## Finding the pressure that gives W3MoS8 (P-6m2) a desired volume per atom

Here the question is at which pressure the volume per atom of W3MoS8 (P-6m2) comes to 16.2 Å³ (within 0.1 Å³). Calculations with GFN1-xTB in tblite provide the answer. Runs are available at 0, 2, 4 and 8 GPa and at no other settings.

A first run at 0 GPa returns 17.1 Å³. The value so far is too high. Since pressure lowers the volume per atom, the next run moved to 2 GPa, which gave 16.6 Å³. A straight line through the last two runs reaches the target at about 3.6 GPa. The nearest available setting is 4 GPa, which gives 16.2 Å³. The result falls within the tolerance, so this setting is the one we keep.